Target: a minimum direct gap of 3.104 eV for CdSO4 (Pmn2_1), give or take 0.020 eV. The setting to find is the biaxial strain in the (001) plane. Calculations are done with PBE in the unnamed plane-wave code. The available settings are -1.5, 0, +1.5 and +3 %. There are no runs at any other setting.

We start at -1.5 %. That gives 3.363 eV. Too high at an extreme setting means the search can only move one way. The next run uses 0 % and returns 3.235 eV. Draw a straight line through the last two points: it hits the target near +1.5 %. We take +1.5 %, the closest setting, and get 3.091 eV. Inside the tolerance. The search finishes after three runs.